### Matching a target electron affinity within films that contain oxygen

I search 16 films that contain oxygen for an electron affinity of 2.299 eV ± 0.100 eV, calculating one candidate after another with TPSS in VASP 6.6.1. All calculations start from structures relaxed with PBEsol. Earlier calculations give the band gap of each candidate:

| candidate | crystal structure | film | band gap (eV) |
|---|---|---|---|
| InGaZnO4(11-20) | R3m | 8.3 Å | 1.5 |
| Mg3ZnO4(110) | – | 12 Å, Zn at the surface | 1.5 |
| AlCoO3(0001) | R-3 | 17.1 Å | 1.0 |
| Zr2SO3(100) | – | 10 Å, S at the surface | 1.5 |
| AlGaO3(11-20) | R3m | 6.2 Å | 2.6 |
| SiGeO4(100) | P2_1 | 4.4 Å | 4.3 |
| HfO2(101) | – | 9 Å, O at the surface | 4.4 |
| LaYSc2O6(010) | Cm | 3.5 Å | 3.1 |
| Ti2SeO3(001) | – | 9 Å, Se at the surface | 1.7 |
| SiO2(0001) | P3_221 | 5.5 Å | 3.7 |
| BaSnPbO4(001) | – | 13 Å, Pb at the surface | 2.4 |
| ZrTiO4(100) | Pmma | 7.8 Å | 2.5 |
| BaSrZr2O6(100) | I-42m | 8.7 Å | 3.8 |
| TaInO4(001) | P2/c | 5.2 Å | 3.0 |
| GeSnO4(100) | Cmmm | 12.9 Å | 0.9 |
| TiSiN2O(010) | Cc | 11.6 Å | 1.9 |

Guide for the choice: in earlier results for films that contain oxygen, crystals with a larger band gap have mostly had a smaller electron affinity.

1. I start with BaSnPbO4(001), which gives 2.670 eV.
2. The result is above the target. Next is AlGaO3(11-20), whose band gap is larger at 2.6 eV. It gives 4.245 eV.
3. The run for AlGaO3(11-20) goes against the tendency. Other factors besides the band gap matter. Since the result lies above the target, we turn to a crystal with a larger band gap. This is SiGeO4(100), at 4.3 eV, and it gives 4.104 eV.
4. Above the target, so the next candidate should have a larger band gap. HfO2(101), at 4.4 eV, gives 2.348 eV.

This is the crystal I was looking for, so the search ends here.